**Selection of a crystal by defect formation energy from gallium vacancies in crystals that contain nitrogen**

Which of 10 gallium vacancies in crystals that contain nitrogen has a defect formation energy of 4.144 eV within 0.200 eV is determined by PBEsol calculations in VASP 6.6.1, one candidate at a time.

Earlier calculations give the maximum shift of a host atom of each candidate, listed below.

\begin{tabular}{lrrr}
\hline
candidate & crystal structure & defect & max. shift of a host atom (Å) \\
\hline
Al3Ga3PN5 & P3m1 & Ga vacancy (site 1 of 3), cell of 35 atoms & 0.4 \\
AlGa3In4N8 & P-4 & Ga vacancy (site 2 of 2), cell of 31 atoms & 0.4 \\
GaInN2 & P-4m2 & Ga vacancy, cell of 31 atoms & 0.3 \\
Al5GaN6 & P3m1 & Ga vacancy, cell of 47 atoms & 0.2 \\
Ga5InN6 & P3m1 & Ga vacancy (site 2 of 5), cell of 35 atoms & 0.3 \\
Al3Ga2InN6 & P3m1 & Ga vacancy (site 2 of 2), cell of 35 atoms & 0.2 \\
Ga2AsN & P-4m2 & Ga vacancy, cell of 31 atoms & 0.5 \\
Ga3InN4 & P3m1 & Ga vacancy (site 3 of 3), cell of 31 atoms & 0.2 \\
AlGa3In2N6 & Cm & Ga vacancy (site 3 of 3), cell of 23 atoms & 0.2 \\
AlGa4PN4 & R3m & Ga vacancy (site 1 of 4), cell of 29 atoms & 0.7 \\
\hline
\end{tabular}

Among gallium vacancies in crystals that contain nitrogen, a larger maximum shift of a host atom has mostly gone with a lower defect formation energy in earlier results. The search uses this as a guide. The search begins with the Ga vacancy in Ga5InN6, at 7.642 eV. This is too high, so a crystal with a larger maximum shift of a host atom is next: the Ga vacancy in Ga2AsN, at 0.5 Å. It gives 1.364 eV. Since the value falls short of the target, the Ga vacancy in Al3Ga3PN5 follows, with a smaller maximum shift of a host atom (0.4 Å) and a result of 4.075 eV. The result is within tolerance, and the search ends with this crystal after three runs.